Which pressure gives TiTaRu2 (Heusler) a maximum zone-centre phonon frequency without LO shift of 223 cm⁻¹, to within 1 cm⁻¹? We find out by calculating with PBE in Quantum ESPRESSO. Here the calculations cover 0, 3, 6 and 12 GPa and no other settings.

We begin with 12 GPa, which gives 233 cm⁻¹. Starting at an end of the range, we get a value that is too high. That leaves one direction to search in. 3 GPa comes next and gives 218 cm⁻¹. A straight line through our last two results says about 6.0 GPa. We pick 6 GPa, the setting nearest to it, and get 223 cm⁻¹. We are within the tolerance now, so we can stop. In total it takes three runs.